We ask at which strain along [11-20] under uniaxial stress the density of BP (wurtzite) reaches 2.848 g/cm³, within 0.006 g/cm³, and answer this with GFN1-xTB calculations in tblite. Runs are available at -3, -1.5, 0, +1.5 and +3 % and at no other settings.

The first run, at 0 %, gives 2.895 g/cm³. The value so far is too high. Since stretching a crystal usually lowers its density, the next run moved to +3 %, which gave 2.835 g/cm³. The results at 0 % and +3 % lie on either side of the target, so +1.5 %, which lies between them, is the next setting to try. It gives 2.865 g/cm³. Between +1.5 % and +3 %, two neighbouring settings, the result passes through 2.848 g/cm³, yet neither run is within the tolerance. We therefore report +3 % as the closest, at 2.835 g/cm³, and note that linear interpolation gives about +2.4 %.